The aim was to find the strain along [001] under uniaxial stress at which the Fermi velocity of TiN (rock salt) reached 7.083 ×10⁵ m/s within 0.010 ×10⁵ m/s. This was determined from WC calculations in Elk. Structural relaxation had been carried out beforehand with PBE, and those structures were used without change. The grid of settings comprised -2, -1, 0, +1 and +2 % only.

The initial setting was -2 %, giving 7.149 ×10⁵ m/s. A value that was too high came from the first run, which used an extreme setting. The remaining settings all lay on one side, so -1 % was taken next, with a result of 7.118 ×10⁵ m/s. A straight line through the last two runs reached the target at about +0.1 %. The nearest available setting was 0 %, which gave 7.084 ×10⁵ m/s. The value was within the tolerance, and the search was complete after three runs.